To find which of 13 crystals that contain lead reaches a bulk modulus of 59.6 GPa within 4.0 GPa, the candidates are calculated one by one with PBEsol in GPAW.

The table below lists the mean nearest-neighbour distance of each candidate, taken from earlier calculations.

```
candidate                   mean nearest-neighbour distance (Å)
TiSnPb2O6 (P4mm)                                          2.048
CdSnPbTe3 (P3m1)                                          3.081
Zn3Pb (Cu3Au type)                                        2.986
CsPbI2Cl (Pmmm)                                           3.209
LiPbBr3 (cubic perovskite)                                3.160
PbSe (rock salt)                                          3.048
LaPbBi2 (P4/mmm)                                          3.433
CsPbBrCl2 (P4/mmm)                                        3.066
AgPb (P4/mmm)                                             3.097
WMoPb2O8 (I-4)                                            1.914
PbBi (WC type)                                            3.411
GeSnPb2 (P-4m2)                                           2.791
KBaNbPbO6 (F-43m)                                         2.183
```

Among crystals that contain lead, a larger mean nearest-neighbour distance has mostly gone with a lower bulk modulus in earlier results, and the choice of candidates follows this.

The first candidate is WMoPb2O8, with a bulk modulus of 74.9 GPa. To bring the value down, the next candidate is KBaNbPbO6, whose mean nearest-neighbour distance is larger at 2.183 Å. The result is 146.6 GPa. Against the rule of thumb, KBaNbPbO6 lands further from the target, which shows that mean nearest-neighbour distance alone does not decide the outcome. The search goes on. With the value too high, PbBi follows, having a larger mean nearest-neighbour distance of 3.411 Å. It gives 54.0 GPa. Since the value is too low, a crystal with a smaller mean nearest-neighbour distance is chosen next. This is CsPbI2Cl, with 3.209 Å, and it gives 18.0 GPa. The result for CsPbI2Cl moved away from the target, against the rule of thumb, so mean nearest-neighbour distance is not all that counts. The search continues. To bring the value up, the next candidate is Zn3Pb, whose mean nearest-neighbour distance is smaller at 2.986 Å. The result is 58.2 GPa. The tolerance is satisfied, which identifies this crystal as the one the search was looking for.